This search looks through 13 crystals that contain potassium for a volume per atom of 36.673 Å³, within 0.900 Å³. I ran AM05 calculations in SIESTA 5.4.2 for one candidate after another. For every candidate, the mean atomic mass was known beforehand. It is listed below.

| candidate | mean atomic mass (u) |
|---|---|
| KLi2CuO2 (I4mm) | 24.8 |
| KCuCl2 (P4/mmm) | 43.4 |
| RbKCd2F6 (Fm-3m) | 46.3 |
| KClO3 (P2_1/m) | 24.5 |
| K2PNO6 (Pm) | 21.9 |
| K2NaScF6 (Fm-3m) | 26.0 |
| K4ICl3 (Pm-3m) | 48.7 |
| K2PtH6 (Fm-3m) | 31.0 |
| KSnI2Br (P4/mmm) | 98.3 |
| KCr2TlF6 (Fm-3m) | 46.1 |
| K2FeCuBr6 (P4/mmm) | 67.7 |
| KHgAs (P6_3mc) | 104.9 |
| KNbO3 (Amm2) | 36.0 |

Among crystals that contain potassium, earlier results indicate that a higher mean atomic mass usually comes with a larger volume per atom. This tells me which candidate to try.

Starting candidate: KSnI2Br, result 44.262 Å³. The result is above the target. Next came K4ICl3, with a lower mean atomic mass of 48.7 u, which gave 36.285 Å³. This crystal is the one I was looking for.